## A search of crystals that contain lithium for a given minimum direct gap

Task: find which of 12 crystals that contain lithium has a minimum direct gap of 0.862 eV, within 0.200 eV. Minimum direct gap is calculated one candidate at a time with rSCAN in VASP. Crystal structures were relaxed beforehand with PBEsol. The table gives the known mean atomic mass of every candidate.

| candidate | structure | mean atomic mass (u) |
|---|---|---|
| Li2TaNbO6 | R-3 | 38 |
| BaLiBi | P-6m2 | 118 |
| LiGa2AgS4 | I-42m | 48 |
| Li2TaNbO6 | C2 | 38 |
| CsLiO | Cmcm | 52 |
| Li2HfO3 | C2/c | 40 |
| Li2Ta3NbAg2O12 | R3 | 53 |
| NaLi5P2 | P3m1 | 15 |
| LiNbO3 | R3c | 30 |
| LiAgS | Cmcm | 49 |
| BaLiP | P-6m2 | 58 |
| LiAlO2 | R-3m | 16 |

Earlier results for crystals that contain lithium show that those with a higher mean atomic mass mostly have a smaller minimum direct gap. This guides the choice of the next candidate. The first candidate is LiAgS, with a minimum direct gap of 2.559 eV. To bring the value down, BaLiP (mean atomic mass 58 u, so higher) is tried: 0.971 eV. The result lies within the tolerance, so the search stops at this crystal.